The pressure is sought at which the Drude plasma energy of Al2Pt (antifluorite) comes to 8.19 eV (tolerance 0.01 eV). Method: r2SCAN in the unnamed code. The search is restricted to the settings 0, 1.5, 3 and 4.5 GPa.

At 0 GPa: 8.14 eV. With the extreme setting the value is too low, which leaves settings on one side only. 1.5 GPa comes next and gives 8.19 eV. This is within the tolerance of the target, so the search ends.